**Picking one of the crystals of space group P-3m1 to match an elastic constant C33**

Calculations with SevenNet-0 in SevenNet, done one candidate at a time, were used to find which of 10 crystals of space group P-3m1 has an elastic constant C33 of 95 GPa, within 10 GPa. Earlier calculations give the following mean nearest-neighbour distances for the candidates:

| candidate | mean nearest-neighbour distance (Å) |
|---|---|
| HfTi2C3 | 2.2142 |
| Ca2PbBr6 | 3.0947 |
| Hf2MoCN2 | 2.2409 |
| IrRu6 | 2.6862 |
| Ce2GdO3 | 2.4674 |
| In8Cu5Au3 | 2.6691 |
| LaCe2O3 | 2.4965 |
| AgAu5Sn6 | 2.8902 |
| ScHf2C3 | 2.3134 |
| Cu5Au3Sb8 | 2.7002 |

In crystals of space group P-3m1, the mean nearest-neighbour distance and elastic constant C33 have mostly moved in opposite directions in earlier results: a larger mean nearest-neighbour distance, a lower elastic constant C33. That is used to pick the next candidate. The calculated elastic constant C33 of LaCe2O3, the first candidate, is 198 GPa. Too high. Moving to a larger mean nearest-neighbour distance, I ran Cu5Au3Sb8 (mean nearest-neighbour distance 2.7002 Å) and got 101 GPa. That is close enough to 95 GPa to be within the tolerance, so this crystal is the one sought.